This search seeks the biaxial strain in the (0001) plane for which InSb (wurtzite) has an in-plane stress of 0.625 GPa, with a tolerance of 0.100 GPa. Each run is a PBE calculation performed in CP2K 2026.2. Within this study, a crystal can be evaluated at -1.6, -0.8, +0.8 and +1.6 % only.

The search begins at +1.6 %, where the result is 1.201 GPa. The result up to this point is too high. Given that more stretching needs more tensile stress, the setting -0.8 % is examined next. It gives -0.670 GPa. A linear estimate from the last two runs places the target near +0.86 %. The closest setting available is +0.8 %, which yields 0.630 GPa. The result lies within the tolerance, so the search is concluded.